The biaxial strain in the (110) plane at which the volume per atom of LaSbTe (P4/nmm) attains 31.0 Å³, to within 0.1 Å³, is to be determined. For this purpose, calculations are carried out with PBE using VASP. The settings open to calculation are restricted to -1.6, -0.8, 0, +0.8 and +1.6 %.

At 0 %, the first run yields 31.4 Å³. Because the current result is too high and stretching a crystal usually gives it more volume, the search proceeds to -1.6 %. The value found there is 30.6 Å³. From a straight line through the two most recent results, the target is expected at about -0.80 %. At -0.8 %, the closest setting available, 31.0 Å³ is obtained. The deviation from the target of 31.0 Å³ is within the tolerance, so the search stops here, after three runs in all.